### Screening films with (11-20) faces by electron affinity

Here the task is to find, among 11 films with (11-20) faces, a crystal with an electron affinity of 4.03 eV, within 0.09 eV. The electron affinity is calculated in VASP with PBEsol, candidate by candidate. All structures used here had first been relaxed with PBE. Previous calculations provide the band gap for all candidates.

\begin{tabular}{lrrr}
\hline
candidate & crystal structure & film & band gap (eV) \\
\hline
SiGe(11-20) & P-3m1 & 7.9 Å, H-capped & 1.35 \\
CuAgCl2(11-20) & P3m1 & 7.9 Å & 1.30 \\
AlAgO2(11-20) & R-3m & 8.7 Å & 1.36 \\
LaLuO3(11-20) & P3m1 & 5.6 Å & 2.53 \\
InN(11-20) & wurtzite & 7.2 Å & 0.52 \\
YScInN3(11-20) & P3m1 & 10.1 Å & 0.97 \\
ScInO3(11-20) & R3c & 10.9 Å & 1.93 \\
BN(11-20) & wurtzite & 12.8 Å & 3.95 \\
GaIn2Sb2As(11-20) & P3m1 & 9.0 Å & 0.73 \\
ZnCdO2(11-20) & R3m & 6.9 Å & 0.88 \\
AlBPN(11-20) & P3m1 & 6.3 Å & 1.84 \\
\hline
\end{tabular}

The choice of candidates rests on earlier results for films with (11-20) faces: in these, a larger band gap usually comes with a smaller electron affinity. The first candidate is YScInN3(11-20), whose electron affinity comes out as 2.77 eV. The result is too low. The next candidate therefore has a smaller band gap: InN(11-20), at 0.52 eV, which gives 4.91 eV. A straight line through the last two results suggests a band gap near 0.71 eV. GaIn2Sb2As(11-20), at 0.73 eV, is the nearest remaining candidate and yields 4.00 eV. This crystal meets the target, and the search ends after three runs.